### Selection by ionisation energy from films that contain carbon

The task in this entry is to find, among 8 films that contain carbon, one whose ionisation energy is 5.809 eV within 0.070 eV. Each candidate is calculated separately with HSE06 in VASP. The structures used here had been relaxed beforehand with PBEsol, not with the method of the calculations themselves.

I list the band gap of each candidate as found in earlier calculations.

```
candidate           crystal structure             film  band gap (eV)
Sc3C2F(11-20)                   P-3m1            9.9 Å          1.269
Si3GeC2(010)                       Cc           15.2 Å          0.344
CsRb3CuIrC4(11-20)               P3m1           10.9 Å          0.987
Al2CS(11-20)                      R3m            3.4 Å          2.642
CdSiCS(11-20)                    P3m1           10.0 Å          1.675
VGaC2(11-20)                   P6_3mc            8.3 Å          1.074
SnC(11-20)                   wurtzite  7.1 Å, H-capped          3.600
SiC(10-10)                     P6_3mc  5.3 Å, H-capped          4.223
```

For films that contain carbon, earlier results show that a higher ionisation energy mostly comes with a larger band gap. This guides my choice among the candidates. SnC(11-20) comes first and gives 5.300 eV. Too low. I therefore pick SiC(10-10), whose band gap is larger at 4.223 eV, and obtain 5.760 eV. This is the crystal I was looking for.